Goal for SrCaSi (Pnma): find the pressure at which its volume per atom reaches 27.508 Å³, within 0.200 Å³. We calculate this with PBE in the unnamed code. The available settings are limited to 0, 2, 4 and 8 GPa, and the answer must be sought among these.

First run at 0 GPa: 30.393 Å³. 2 GPa is the next setting to try, since the current value is too high and pressure lowers the volume per atom. It comes out at 28.851 Å³.

A straight line through the last two runs hits the target at about 3.7 GPa. The nearest available setting is 4 GPa, which gives 27.608 Å³. That is within the tolerance, so the search stops here after three runs.